# Finding the pressure at which BaZr3O6 (R32) reaches a target density

For BaZr3O6 (R32), the pressure is varied until the density comes to 6.443 g/cm³, within 0.030 g/cm³. The calculations use PBEsol in Quantum ESPRESSO. No settings other than 0, 5, 10 and 15 GPa can be run.

At 0 GPa, the result is 6.223 g/cm³. Pressure raises the density. With the value too low, 10 GPa is the next setting, and it yields 6.609 g/cm³. From the last two runs, a linear estimate gives roughly 5.7 GPa. The closest setting that can be used is 5 GPa. It yields 6.426 g/cm³. That meets the target of 6.443 g/cm³. Search complete.